## Determination of the strain along [010] under uniaxial stress that sets the volume per atom of AlGa2As3 (Imm2)

To find the strain along [010] under uniaxial stress giving AlGa2As3 (Imm2) a volume per atom of 23.516 Å³ (tolerance 0.020 Å³), a series of PET-OMat-S calculations was run in UPET. Calculations are available only at the following settings: -1.6, -0.8, 0, +0.8 and +1.6 %.

The search starts at 0 %, with a result of 23.723 Å³. The last value is too high. Because stretching a crystal usually gives it more volume, the search moves to -1.6 %. The result there is 23.508 Å³. The deviation from the target is within the tolerance, which ends the search.